For InGaZnO4 (R3m), which strain along [0001] under uniaxial stress gives a density of 6.432 g/cm³? A result within 0.005 g/cm³ counts. We find out with r2SCAN in the unnamed code. Pick from -4.5, -3, -1.5 and 0 %. Those are the only settings we can run.

At -3 %, the first run gives 6.460 g/cm³.
With the value too high, we look to what we know: stretching a crystal usually lowers its density. This points to 0 %, which gives 6.395 g/cm³.
A straight line through the last two runs reaches the target at about -1.7 %. The nearest available setting is -1.5 %. It gives 6.429 g/cm³.
That is within the tolerance, so the search stops here.